Finding the biaxial strain in the (10-10) plane that gives PtS2 (CdI2 type) a chosen strain normal to the plane

We want the biaxial strain in the (10-10) plane that brings the strain normal to the plane of PtS2 (CdI2 type) to −0.77 %, to within 0.10 %. Calculations with optB88-vdW in CP2K are used to find it. Runs are limited to -3, -1.5, +1.5 and +3 %, and no other setting can be chosen.

Our first setting is −3 %. The result is 1.59 %. The next run uses +1.5 %. It was chosen because the value so far is too high and because a crystal that is stretched in a plane usually gets thinner across it. The result is −0.74 %. With that, the target is reached within the tolerance and the workflow stops.